**Pressure as a handle on the minimum direct gap of CdP2 (Pna2_1)**

Here's a search for the pressure at which CdP2 (Pna2_1) has a minimum direct gap of 2.671 eV (tolerance 0.004 eV). All runs are GLLB-SC, done in GPAW 26.7.0. The structures themselves come from an earlier relaxation with HSE06, not with the method used here. Keep in mind that runs are only possible at 0, 1, 2, 3 and 4 GPa, so the answer has to be one of those settings.

I started at 1 GPa and got 2.696 eV. The value is above the target, but a single run doesn't show the direction. A second run at 0 GPa gives 2.673 eV. That sits within the tolerance of the target, so no further runs are needed. Total: two runs.